### HfWN2 (P-6m2): finding the right share of N replaced by C for a target volume per atom

What share of N replaced by C puts the volume per atom of HfWN2 (P-6m2) at 10.96 Å³? Within 0.03 Å³ is good enough. We try settings one by one with r2SCAN in the unnamed code. We can't pick any setting we like. We can run at 0, 33.3, 50, 83.3 and 100 %, and only there.

Let's begin at 100 %. We get 11.55 Å³. The first run used the extreme setting. Its value came out too high. That leaves one direction. We try 83.3 % and get 11.41 Å³.

A linear estimate from the last two runs says about 30 %. Closest available is 33.3 %. It gives 11.09 Å³. Draw a straight line through the last two runs. It hits the target at about 13 %. The nearest setting we can use is 0 %. There we get 10.95 Å³. This one is within the tolerance. So we are finished. It took four runs.